The question here is at which pressure the minimum direct gap of LuNbO4 (P-4m2) reaches 3.538 eV, within 0.004 eV. I answer it with calculations using HSE06 in the unnamed code. Before these calculations, all structures were relaxed with PBEsol. The calculations can be set up at 0, 5, 10 and 20 GPa, and at no other settings.

The run at 20 GPa comes out at 3.562 eV.

The starting point was the extreme setting, and the value it produced was too high. Because no setting lies further out, the remaining candidates are all on one side. Running 10 GPa gives 3.541 eV.

The result is within the tolerance, so no further runs are needed. The search took two runs in total.